### Selecting by transverse speed of sound among crystals that contain germanium

The task is to identify, from 9 crystals that contain germanium, a crystal whose transverse speed of sound equals 3.6 km/s within 0.1 km/s. I proceed candidate by candidate, calculating the transverse speed of sound with MACE-MPA-0 in MACE.

The following table shows the mean atomic mass for each candidate, known in advance.

```
candidate       structure  mean atomic mass (u)
Ga2Ge              I4/mcm                 70.69
HfSi2GeO8              P1                 36.27
Ni3PtGe4               Pm                 82.71
W3SiGe5              Fmm2                104.75
HfTaGe2            P4/mmm                126.17
MnCoGe2            P6/mmm                 64.78
Pd2SiGe            Pmc2_1                 78.39
Mg2Zn2GeSn3O12         R3                 40.01
TiTaGe2              Immm                 93.52
```

My choice is guided by earlier results for crystals that contain germanium, in which those with a higher mean atomic mass mostly show a lower transverse speed of sound.

For Ni3PtGe4, the first candidate, I obtain 2.3 km/s.

This is too low, so I turned to a crystal with a lower mean atomic mass: Mg2Zn2GeSn3O12, whose mean atomic mass is 40.01 u. It gives 3.2 km/s.

Since the value falls short of the target, the next candidate should have a lower mean atomic mass. I chose HfSi2GeO8 (36.27 u) and obtained 4.2 km/s.

In all, I made three runs in this search. On the evidence of those runs and of the rule by which candidates were chosen, the crystal I was seeking should have a mean atomic mass between 36.27 u and 40.01 u, but no candidate left untried lies in that interval. The closest value among my results was 3.2 km/s, obtained for Mg2Zn2GeSn3O12.